This section determines, by PBE calculations in VASP, the pressure that brings the mean nearest-neighbour distance of ScAlO3 (R3c) to 1.9124 Å with a tolerance of 0.0010 Å. Only the settings 0, 2.5, 5 and 7.5 GPa are available for these runs.

The first run, at 0 GPa, gives 1.9271 Å. The value so far is too high. Since pressure usually brings the atoms closer together, the next setting lies on the side this indicates, and 2.5 GPa gives 1.9195 Å. The last two points, joined by a straight line, meet the target at around 4.8 GPa. Taking the nearest available setting, 5 GPa, the result is 1.9121 Å. This falls within tolerance, so the search is complete after three runs.